**Finding the thickness of a film with (11-20) faces at which TiNbCN (R3m) reaches a target surface energy**

Here the thickness of a film with (11-20) faces is varied until the surface energy of TiNbCN (R3m) comes to 3.157 J/m², allowing 0.004 J/m² either way. Each run is a PET-OMAD-S calculation in UPET. Of all the settings one might want, only 4.6, 6.2, 7.7 and 9.3 Å can actually be computed.

The first run, at 7.7 Å, gives 3.144 J/m².

Since the result is too low and a single run cannot tell the direction, I checked 6.2 Å as well. The result there is 3.155 J/m². That falls within the tolerance around the target, which ends the search.